# The biaxial strain in the (001) plane at which SrTiO3 (cubic perovskite) reaches a target density

This section records a search for the biaxial strain in the (001) plane that brings the density of SrTiO3 (cubic perovskite) to 5.057 g/cm³, with a tolerance of 0.020 g/cm³. All runs use PBEsol in the unnamed code. Calculations are available only at the following settings: 0, +1.5, +3 and +4.5 %.

At 0 %, the first run yields 5.172 g/cm³. Because stretching a crystal usually lowers its density, a value that is too high points the search towards +1.5 %, where the result is 5.063 g/cm³. That is close enough to 5.057 g/cm³, and no further runs are made. In total two runs were needed.